## Selection of a crystal by effective hole mass from crystals that contain sodium

The aim is to find which of 9 crystals that contain sodium has an effective hole mass of 2.6 mₑ, within 0.1 mₑ. The effective hole mass is calculated with PBE in GPAW, one candidate at a time. The band gap of each candidate is known from earlier calculations:

```
candidate,structure,band gap (eV)
Na2ZnS2,P2_1/c,2.3
Na3VP2Cl2,Fmm2,0.6
Na2GeS3,Cmc2_1,2.2
Na2AuBr2Cl,P3m1,1.2
Na3ICl2,P-3m1,3.0
NaCaIn3P4,P-43m,0.5
Na4CuAuP2,C2/m,0.5
NaBiBr2F2,P4mm,1.5
NaF,CsCl type,5.7
```

Among crystals that contain sodium, a larger band gap has mostly gone with a larger effective hole mass in earlier results. The search uses this as a guide.

The search begins with Na4CuAuP2, at 0.5 mₑ. The result is too low. Next is Na3ICl2, whose band gap is larger (3.0 eV), giving 0.8 mₑ. Too low, so we move to a larger band gap: NaF, with 5.7 eV, gives 2.7 mₑ. This lies within tolerance, so this crystal is the one sought.